### Search of films with (100) faces for a crystal of given ionisation energy

Using PBEsol in VASP 6.6.1, I calculate the ionisation energy of one candidate at a time, looking among 11 films with (100) faces for a value of 4.071 eV within 0.090 eV. For each candidate, the band gap is already known from earlier calculations:

| candidate | crystal structure | film | band gap (eV) |
|---|---|---|---|
| Al2Ga3As2P3(100) | Imm2 | 7.8 Å | 1.05 |
| MgHg4S5(100) | I-4m2 | 8.3 Å | 0.94 |
| CaLi2SiO4(100) | I-42m | 12.6 Å | 3.94 |
| HfMoO5(100) | Pmn2_1 | 3.8 Å | 2.46 |
| GeSnO4(100) | Cmmm | 9.7 Å | 0.65 |
| MgZnO2(100) | Pmn2_1 | 8.2 Å | 2.14 |
| SiO2(100) | Pna2_1 | 12.7 Å | 2.38 |
| Cd2Hg3Te4Se(100) | Imm2 | 6.8 Å | 0.97 |
| AlIn2Sb2As(100) | Imm2 | 8.8 Å | 0.79 |
| LuCrO3(100) | Pnma | 8.2 Å | 0.40 |
| MgZn3S4(100) | Pmn2_1 | 9.6 Å | 2.73 |

Among films with (100) faces, a larger band gap has mostly gone with a higher ionisation energy in earlier results. This guides which candidate I try next. The first candidate is MgZn3S4(100), and its ionisation energy comes out as 6.126 eV. The result is above the target. Next is GeSnO4(100), whose band gap is smaller at 0.65 eV. It gives 7.775 eV. GeSnO4(100) moved the result further from the target, so the band gap alone is not a reliable guide. To bring the value down, the search moved to a smaller band gap: LuCrO3(100), with 0.40 eV, gave 4.041 eV. That puts it within the tolerance of the target, so this is the crystal sought, found after three runs.